We look for a crystal among 9 crystals that contain sulfur whose effective electron mass is 0.337 mₑ, to within 0.010 mₑ. Each candidate is calculated separately with LDA, using GPAW. The crystal structures had been relaxed with rev-vdW-DF2 before these calculations. The following table gives, for each candidate, the minimum direct gap as found in earlier calculations.

| candidate | minimum direct gap (eV) |
|---|---|
| Ge3SnSe2S2 (Pm) | 0.93 |
| Ge2Sn2Te2SeS (Pm) | 0.37 |
| Ge8Te2Se3S3 (Pm) | 0.32 |
| ZrS2 (CdI2 type) | 1.29 |
| Sn8Te2Se3S3 (Pm) | 0.44 |
| Au2C2SN2O (Pm) | 1.75 |
| ZrSnS4 (P-3m1) | 1.40 |
| WMo3S8 (P-6m2) | 1.52 |
| Pb8Te2Se3S3 (Pm) | 0.35 |

Among crystals that contain sulfur, a larger minimum direct gap mostly goes with a larger effective electron mass, as earlier results show. We use this to choose which candidate to calculate.

1. We start with ZrS2 and obtain an effective electron mass of 0.561 mₑ.
2. Since we are above the target, we move to a smaller minimum direct gap. Ge2Sn2Te2SeS, at 0.37 eV, gives 0.329 mₑ.

The search is complete: this is the crystal we were after, found after two runs.